Which of 10 crystals that contain iridium has a density of states near the Fermi level of 0.656 states/eV per atom, to within 0.020 states/eV per atom? Calculations with MS2 in VASP, one candidate at a time, answer this. For the structures, we used geometries relaxed with PBE. Below, each candidate is listed with its known mean atomic mass.

<table>
<tr><th>candidate</th><th>mean atomic mass (u)</th></tr>
<tr><td>CoIrSiGe (Pmm2)</td><td>88</td></tr>
<tr><td>HfNiIr2Si4 (Pm)</td><td>92</td></tr>
<tr><td>Ni2Ir2SiGe (P3m1)</td><td>100</td></tr>
<tr><td>Mn2FeIr (Heusler)</td><td>89</td></tr>
<tr><td>ZnIr3N (Pm-3m)</td><td>131</td></tr>
<tr><td>CoNiIr2Si4 (Pm)</td><td>77</td></tr>
<tr><td>Sr2IrO4 (I4/mmm)</td><td>62</td></tr>
<tr><td>HgIr3N (Pm-3m)</td><td>158</td></tr>
<tr><td>MgIrAs2 (R3m)</td><td>92</td></tr>
<tr><td>MnIr3N (Pm-3m)</td><td>129</td></tr>
</table>

The choice is guided by earlier results for crystals that contain iridium, in which candidates with a higher mean atomic mass mostly have a higher density of states near the Fermi level.

The search begins with CoIrSiGe, giving 0.408 states/eV per atom. The result is too low. Choosing a higher mean atomic mass, we take MnIr3N, whose mean atomic mass is 129 u, and get 0.825 states/eV per atom. Too high, then, so we look for a lower mean atomic mass and pick Ni2Ir2SiGe (100 u). The result is 0.646 states/eV per atom. That matches the target of 0.656 states/eV per atom, and the search stops after three runs.